Band gap as a selection criterion for crystals that contain bromine

The aim is to identify which of 8 crystals that contain bromine has a band gap of 1.748 eV within 0.090 eV. Candidates are calculated one after another with vdW-DF2 in SIESTA. The mean atomic mass of each candidate is already known and is listed in the following table.

| candidate | structure | mean atomic mass (u) |
|---|---|---|
| Ca6P3Br2Cl | P31m | 44.05 |
| TiPbBr6 | R3 | 91.81 |
| Li4BrCl3 | Cmmm | 26.75 |
| Ca6Bi3Br2Cl | P31m | 88.56 |
| KBrO3 | P2_1/m | 33.40 |
| Ca6Sb3Br2Cl | P31m | 66.75 |
| BiBr3 | P2_1/c | 112.17 |
| Ca6As3Br2Cl | P31m | 55.04 |

In earlier results for crystals that contain bromine, the band gap is mostly smaller when the mean atomic mass is higher. The selection of candidates is based on this. As the first candidate, KBrO3 is calculated, and its band gap comes out as 3.489 eV. The last result exceeds the target. A candidate with a higher mean atomic mass is therefore calculated: Ca6Sb3Br2Cl (66.75 u), which yields 1.406 eV. From the last two results, a linear estimate points to a mean atomic mass of roughly 61.27 u. Among those left, Ca6As3Br2Cl is closest with 55.04 u. It returns 1.753 eV. This crystal is therefore accepted as the one looked for, and the search is concluded.